## Finding the right biaxial strain in the (0001) plane for the mean nearest-neighbour distance of Co2NiPd (R-3m)

Our aim was to tune the biaxial strain in the (0001) plane until the mean nearest-neighbour distance of Co2NiPd (R-3m) came within 0.0009 Å of 2.5093 Å. All runs were done in LAMMPS with EAM. Our choice was restricted to the settings we could actually run, which were -3, -2, -1 and 0 %.

The first run, at 0 %, gives 2.5198 Å. Our current value is too high. From physics we expect that stretching a crystal usually moves its atoms apart. Following that, we chose -1 %, and it gave 2.5152 Å.

From a straight line through the last two runs we expect the target at about -2.3 %. The nearest setting is -2 %, giving 2.5111 Å. The direction was right but the step too short. At -3 %, further along, the result is 2.5067 Å. We could not find a setting that hits 2.5093 Å within the tolerance. It sits between the results of the neighbouring settings -3 % and -2 %. Of these, -2 % comes closest with 2.5111 Å. Drawing a straight line between them suggests the target would be reached at about -2.4 %.

The table below lists all the runs described above, in the order in which they were made.

| strain (%) | mean nearest-neighbour distance (Å) |
|---|---|
| 0 | 2.5198 |
| -1 | 2.5152 |
| -2 | 2.5111 |
| -3 | 2.5067 |